# Search for a specified density among crystals that contain hafnium

This memo describes a search among 11 crystals that contain hafnium for one with a density of 5.6 g/cm³, within 0.3 g/cm³. Candidates are calculated one by one with PBEsol in VASP 6.6.1. For all candidates, the mean atomic mass is available in advance, as given in the following table.

```
candidate              mean atomic mass (u)
Hf2NbCN2 (Imm2)                          82
HfSi2N4 (Pm)                             42
SrCaZrHfO6 (F-43m)                       49
HfNb2VO8 (Cmmm)                          45
Zr2HfS6 (I4/mmm)                         61
Hf3Ti (Cu3Au type)                      146
HfAlPd (half-Heusler)                   104
Hf3Ti2MoN6 (Pm)                          68
Ba3ZrHf2O9 (P-3m1)                       67
ZrHfS4 (P4/mmm)                          66
HfInRh2 (Heusler)                       125
```

Within crystals that contain hafnium, earlier results show a higher density for most of those with a higher mean atomic mass. This serves as a guide in choosing among the candidates.

A first calculation, for Hf3Ti2MoN6, gives 10.7 g/cm³. The result lies above the target, so HfSi2N4 is taken next because of its lower mean atomic mass of 42 u. It gives 5.7 g/cm³. The crystal sought has thus been found after two runs.